The question is which share of O replaced by N gives GaCuW2O8 (P2) a maximum gap near the Fermi level of 1.001 eV, allowing 0.010 eV. It is settled by r2SCAN calculations in VASP 6.6.1. The data cover the settings 0, 3.12, 6.25 and 12.5 % and no others.

Starting at 0 % yields 0.702 eV. Too low a value at the very first setting, which lies at one end of the range, leaves settings on one side only. Of these, 6.25 % is tried next and gives 0.887 eV. Drawing a straight line through the two latest results puts the target near 10.1 %. At 12.5 %, the nearest setting, the result is 0.997 eV. The search is complete after three runs, since the result lies within the tolerance.

In the table that follows, each run is given in the order it was carried out.

| share replaced (%) | max. gap near the Fermi level (eV) |
|---|---|
| 0 | 0.702 |
| 6.25 | 0.887 |
| 12.5 | 0.997 |